I looked for the strain along [0001] under uniaxial stress that brings the uniaxial stress of Co2NiRu2Si10 (R3m) to -0.618 GPa, within 0.100 GPa, using SevenNet-0 in SevenNet. Runs are limited to -1.5, -0.75, +0.75 and +1.5 %, and no other settings are available.

Starting at +0.75 %, the result is 0.636 GPa. The current value is too high, and more stretching needs more tensile stress. That makes -0.75 % the sensible next step. It gave -0.620 GPa.

That's within the tolerance, so the search is done. Between the calculated settings, interpolation puts exactly -0.618 GPa at around -0.748 %.